Target volume per atom for VCoSi (half-Heusler): scan of biaxial strain in the (001) plane

Sought: the biaxial strain in the (001) plane at which VCoSi (half-Heusler) has a volume per atom of 12.728 Å³, within 0.030 Å³. Calculations with PBEsol in GPAW. Runs are possible only at -3, -2, -1 and 0 %.

At 0 % the value is 12.941 Å³. -1 % comes next, because the value is too high and stretching a crystal usually gives it more volume. It yields 12.788 Å³. Correct direction but too small a step. Run at -2 % gives 12.641 Å³. The target 12.728 Å³ lies between the results for -2 % and -1 %, yet both miss the tolerance. The nearest is -1 %, at 12.788 Å³. Interpolating linearly gives roughly -1.4 %.